For GaN (zinc blende), the share of Ga replaced by B is sought at which the lattice parameter a comes to 4.479 Å, with a tolerance of 0.040 Å. The runs are r2SCAN calculations performed in VASP 6.6.1. Calculations can be carried out only at 0, 25, 75 and 100 %.

The first run, at 100 %, gives 3.613 Å.

The search began at an extreme of the available settings. The value obtained there was too low, which leaves only settings on one side. Of these, 25 % is taken next and gives 4.285 Å.

From a linear estimate based on the last two runs, the target lies at about 3 %. The next run is therefore made at 0 %, the nearest available setting, and gives 4.507 Å.

The target, 4.479 Å, is thus reached within the tolerance after three runs.